**Screening crystals that contain magnesium for a specified maximum zone-centre phonon frequency without LO shift**

Among 11 crystals that contain magnesium, we seek a maximum zone-centre phonon frequency without LO shift of 380 cm⁻¹, within 7 cm⁻¹. Each trial is one PET-MAD-S 1.6 calculation in UPET.

Start from bulk modulus, known for each candidate from earlier calculations.

```
candidate,bulk modulus (GPa)
Mg3In3Si2 (Pm),34.80
KMg2GaS4 (I-42m),42.01
Mg2TaN3 (C2/m),188.71
MgAl2Se4 (spinel),70.26
Mg2Hg2TeSe3 (P3m1),43.96
Mg3Zn5Te8 (Pm),41.65
MgCd4Se5 (I-4m2),47.98
Mg2ZnSeS2 (Cm),59.46
MgZn3HgTe5 (R3m),42.18
Mg2Zn3BeTe6 (P3m1),42.93
Mg2Cd2HgS5 (R3m),58.05
```

Guide: in earlier results for crystals that contain magnesium, the maximum zone-centre phonon frequency without LO shift is mostly higher where the bulk modulus is higher.

1. The search begins with Mg3Zn5Te8, giving 286 cm⁻¹.
2. This is too low, so a crystal with a higher bulk modulus comes next: MgAl2Se4, with a bulk modulus of 70.26 GPa. It gives 384 cm⁻¹.

This crystal meets the tolerance and ends the search.